The target was a minimum direct gap of 1.144 eV for Zn2Hg2SeS3 (P3m1), within 0.030 eV, reached by varying the thickness of a film with (11-20) faces. The calculations used PBE in Quantum ESPRESSO. Runs were possible only at 4.1, 6.1, 8.2 and 10.2 Å.

The first run, at 8.2 Å, gave 1.290 eV.

One run above the target left the direction open, so the next was made at 6.1 Å. It gave 1.593 eV.

The result moved away from the target. A run on the other side, at 10.2 Å, gave 1.152 eV.

This was close enough to 1.144 eV to end the search. In total it took three runs.